A target minimum direct gap among sheets that contain selenium

There are 9 sheets that contain selenium to choose from. We look for one with a minimum direct gap of 1.10 eV, within 0.04 eV, calculating one candidate at a time with PBE+D3 in GPAW. The table below lists the mean nearest-neighbour distance of each candidate, as known from earlier calculations.

| candidate | form | mean nearest-neighbour distance (Å) |
|---|---|---|
| SnSe2 | 2 layers | 2.735 |
| SnSeS | 4 layers | 2.647 |
| BiSbSe3 | single layer | 2.869 |
| ZnSnSe2 | parallel, Se over Se | 2.566 |
| Sb2TeSe2 | 2 layers | 2.886 |
| InSe | turned 180°, Se over In | 2.661 |
| Ga2SeS | 2 layers | 2.424 |
| GaInSeS | 3 layers | 2.514 |
| GaSe | single layer | 2.473 |

Among sheets that contain selenium, a larger mean nearest-neighbour distance has in earlier results mostly gone together with a smaller minimum direct gap. The search draws on this tendency.

For SnSe2, the first candidate, the calculation yields 0.96 eV.

The next candidate, InSe, has a smaller mean nearest-neighbour distance of 2.661 Å, since the last result was too low. It gives 1.09 eV.

The result falls within the tolerance around the target. This crystal is therefore the one looked for, found after two runs.